The task was to find a crystal with a Debye temperature of 342.15 K, within 20.00 K, among 15 crystals of three elements. Calculations used PET-OMat-S in UPET 0.3.1, one crystal after another. Earlier calculations gave the mean nearest-neighbour distance of each candidate. The table lists them.

```
candidate                  mean nearest-neighbour distance (Å)
SrAuH3 (cubic perovskite)                               2.1470
HfWB (P3m1)                                             2.2431
LiVSe2 (R-3m)                                           2.6179
AlCo2Cu (P4/mmm)                                        2.4573
Fe2CoRh (Heusler)                                       2.5420
Mn3CuAg2 (P3m1)                                         2.6533
HfCrN2 (P4/mmm)                                         2.1819
MoSi3C4 (P3m1)                                          1.9085
Al4Cu5Ir (C2/m)                                         2.4627
TiVW2 (P2/m)                                            2.6589
ThAsTe (P4/nmm)                                         3.1194
LaPd2Si (R-3m)                                          2.6939
TiNb3N4 (Imm2)                                          2.2114
Al3Cu3Ru4 (C2/m)                                        2.5281
PdRuSi (P-62m)                                          2.4234
```

The choice followed earlier results for crystals of three elements. In these, the Debye temperature was mostly lower where the mean nearest-neighbour distance was larger.

We started with Mn3CuAg2. It gave 282.65 K. That was too low. So a crystal with a smaller mean nearest-neighbour distance came next: Fe2CoRh, with 2.5420 Å. It gave 336.86 K. That result lay within the tolerance. This was the crystal looked for, found after two runs.